Which of these 12 crystals that contain titanium has a minimum direct gap of 1.19 eV, within 0.10 eV? We calculate the minimum direct gap one candidate at a time, using PBE in ABINIT 10.8.3. Earlier runs already give the formation energy for all candidates. See the table.

```
candidate,structure,formation energy (eV/atom)
HfTiPb2O6,Pmm2,-2.3950
ZrHfTiO6,P3m1,-3.1443
Ti2GeO6,C222,-2.5283
CaTi2PbO6,I4mm,-2.6956
TiSnO3,cubic perovskite,-2.1740
TiTaGaO6,P4_2nm,-2.5857
TiSiO4,I-4,-2.8952
TiO2,P3_221,-3.0085
Zr2TiSiO8,Cmm2,-2.9942
TiGe,zinc blende,0.4252
TiSi2O6,C2,-2.8405
TiSiC2,P6_3mc,-0.1297
```

Earlier results for crystals that contain titanium show that a higher formation energy mostly goes with a smaller minimum direct gap. This guides the choice.

First candidate: TiO2. Its minimum direct gap is 3.45 eV. Too high. Next is a crystal with a higher formation energy: TiSiC2, at -0.1297 eV/atom. It gives 1.02 eV. Too low. We choose TiSnO3, with a lower formation energy of -2.1740 eV/atom. It gives 1.18 eV. This is the crystal that was looked for. The search ends after three runs.